Crystals that contain chlorine: search by elastic constant C13

This page follows a search among 9 crystals that contain chlorine for an elastic constant C13 of 5 GPa, within 1 GPa. Each candidate gets its own PET-MAD-S 1.6 calculation in UPET.

Previous calculations supply the volume per atom for all candidates. We list them here.

<table>
<tr><th>candidate</th><th>volume per atom (Å³)</th></tr>
<tr><td>Sr2ClF3 (R3m)</td><td>20.00</td></tr>
<tr><td>MgCuPCl (I-4m2)</td><td>18.23</td></tr>
<tr><td>Cd4BiAsCl2 (P3m1)</td><td>31.75</td></tr>
<tr><td>Ca2SnPCl3 (P4/mmm)</td><td>26.73</td></tr>
<tr><td>Cs2ClF (R-3m)</td><td>33.88</td></tr>
<tr><td>Li4AgCl5 (I4/mmm)</td><td>18.28</td></tr>
<tr><td>Cs5ICl4 (P4/mmm)</td><td>44.11</td></tr>
<tr><td>BaCdCl2F2 (R-3m)</td><td>22.59</td></tr>
<tr><td>BaCaCl2F2 (R-3m)</td><td>23.74</td></tr>
</table>

Among crystals that contain chlorine, a larger volume per atom mostly goes with a lower elastic constant C13, according to earlier results. This guides which candidate we try.

The first candidate is Sr2ClF3, and its elastic constant C13 comes out as 28 GPa.

This is too high, so we move to a crystal with a larger volume per atom: Cs2ClF, with 33.88 Å³. It gives 15 GPa.

Since the value is too high, we try Cs5ICl4, which has a larger volume per atom (44.11 Å³). It gives 5 GPa.

So this crystal is the one we look for, found after three runs.